To find the pressure at which SrEuTi2O6 (Fm-3m) has a lattice parameter a of 7.88 Å (within 0.01 Å), calculations were run with PET-OMat-S using UPET. Calculations exist at 0, 3, 6, 9 and 12 GPa. Settings in between were not run.

At 9 GPa, the first calculation gives 7.75 Å.

We know that pressure usually shortens the lattice parameters. With the value so far too low, the next run is placed at 3 GPa. It gives 7.83 Å.

A linear estimate from the last two runs gives about -0.7 GPa. The next run is therefore at 0 GPa, the nearest available setting, and the result is 7.88 Å.

The result is within the tolerance, so the search stops here.